The aim is to find which of 11 crystals of space group Pmm2 that contain palladium has a longitudinal speed of sound of 5.00 km/s, to within 0.05 km/s. The longitudinal speed of sound is calculated for one candidate at a time with SevenNet-l3i5 in SevenNet 0.13.0.

The candidates and their mean nearest-neighbour distance, as obtained in earlier calculations, are tabulated below.

```
candidate,mean nearest-neighbour distance (Å)
Ni3Pd3Sn2,2.7004
MnCoPd3Pt3,2.7386
MnFe2Co5Pd4,2.5196
Au3Pd3Sn2,2.8346
MnFe2Ni7Pd2,2.5147
MnCoCu3Pd3,2.5996
MnFe2Ni5Pd4,2.5440
MnFe3CoPd3,2.5484
ZnCoPdPt,2.6619
Cu3Pd3Sn2,2.6972
MnCoNi3Pd3,2.5615
```

In earlier work on crystals of space group Pmm2 that contain palladium, those with a larger mean nearest-neighbour distance were mostly found to have a lower longitudinal speed of sound. Candidates are picked with this in mind.

Au3Pd3Sn2 is taken first, and its longitudinal speed of sound is 3.16 km/s. The result lies below the target. The next choice, MnCoNi3Pd3, has a smaller mean nearest-neighbour distance of 2.5615 Å and gives 5.06 km/s. This is too high, so a crystal with a larger mean nearest-neighbour distance comes next: MnCoCu3Pd3, whose mean nearest-neighbour distance is 2.5996 Å. It gives 4.57 km/s. The search ends without a match. Judging by the results so far and the rule used to guide the search, the sought crystal should have a mean nearest-neighbour distance between 2.5615 Å and 2.5996 Å, yet none of the untried candidates falls within that range. The closest result was that of MnCoNi3Pd3, at 5.06 km/s.